Sifting through crystals that contain niobium for a given Debye temperature

Which of 8 crystals that contain niobium has a Debye temperature of 521.6 K, within 10.0 K? Calculations with PET-OMat-S in UPET, one candidate at a time, can find out. The table below lists the volume per atom of each candidate, taken from earlier calculations.

| candidate | volume per atom (Å³) |
|---|---|
| Nb6W (Fmmm) | 17.95 |
| ZrNb2MoN4 (Cm) | 11.19 |
| TiNbCr2N2 (P4mm) | 10.94 |
| TaNb3P2N2 (Pm) | 13.76 |
| Ta3Nb3P4N2 (P1) | 14.48 |
| Nb3Co3Si2GeSn (Pm) | 15.76 |
| NbWSi4 (Amm2) | 14.46 |
| NbPdW2Si5 (Cm) | 14.49 |

Previous results offer a hint for crystals that contain niobium: where the volume per atom is larger, the Debye temperature is mostly lower. First up is Ta3Nb3P4N2, with a result of 466.0 K. Below the target, then. Next in line is TaNb3P2N2, chosen for its smaller volume per atom of 13.76 Å³, and it gives 481.7 K. A straight line through the last two results puts the target at a volume per atom of about 11.93 Å³. Of the candidates left, ZrNb2MoN4 comes nearest (11.19 Å³), and it gives 655.0 K. After three runs, the search ends without a match. Judging by the results so far and the rule that steered the search, the crystal being sought should have a volume per atom between 11.19 Å³ and 13.76 Å³, yet none of the untried candidates falls in that range. The nearest result came from TaNb3P2N2, at 481.7 K.